Here we search for a transverse speed of sound of 2.820 km/s, within 0.100 km/s, among 15 crystals that contain lead. Candidates are calculated one at a time with r2SCAN in the unnamed code. For every candidate, the mean atomic mass is known in advance. Here are the values:

```json
[
  {"candidate": "AuPb (NiAs type)", "mean atomic mass (u)": 202.08},
  {"candidate": "ZrTiPb2O6 (Cm)", "mean atomic mass (u)": 64.95},
  {"candidate": "CdAg2PbTeS3 (Cm)", "mean atomic mass (u)": 94.89},
  {"candidate": "SiPbC2 (P3m1)", "mean atomic mass (u)": 64.83},
  {"candidate": "CdPb5S6 (C2/m)", "mean atomic mass (u)": 111.73},
  {"candidate": "GePb (wurtzite)", "mean atomic mass (u)": 139.91},
  {"candidate": "ZnCdPbO4 (Pmma)", "mean atomic mass (u)": 64.14},
  {"candidate": "Sr3Cu2PbO6 (P-1)", "mean atomic mass (u)": 57.76},
  {"candidate": "ScVPb2O6 (Amm2)", "mean atomic mass (u)": 60.63},
  {"candidate": "ZrTiPb2O6 (R3m)", "mean atomic mass (u)": 64.95},
  {"candidate": "Si2Ge4SnPb (Cm)", "mean atomic mass (u)": 84.07},
  {"candidate": "MoPb2 (P6_222)", "mean atomic mass (u)": 170.12},
  {"candidate": "ZrTiPb2O6 (P4/mmm)", "mean atomic mass (u)": 64.95},
  {"candidate": "CsRbPb2I6 (Pmn2_1)", "mean atomic mass (u)": 139.42},
  {"candidate": "Si7Pb (Pm)", "mean atomic mass (u)": 50.47}
]
```

We pick candidates with one trend in mind. In earlier results for crystals that contain lead, a higher mean atomic mass mostly came with a lower transverse speed of sound. First we calculate MoPb2 and obtain 1.851 km/s. The result is below the target. We therefore pick a crystal with a lower mean atomic mass, CdPb5S6 (111.73 u), and get 1.952 km/s. We need a higher result, which points to a lower mean atomic mass. ScVPb2O6, with 60.63 u, gives 2.236 km/s. The value is too low, so we choose Si7Pb, which has a lower mean atomic mass of 50.47 u. The calculation gives 3.718 km/s. The last two results, joined by a straight line, point to a mean atomic mass of about 56.63 u. Among those left, Sr3Cu2PbO6 is closest at 57.76 u. It gives 2.792 km/s. That is close enough to the target of 2.820 km/s, so the search ends with this crystal after five runs.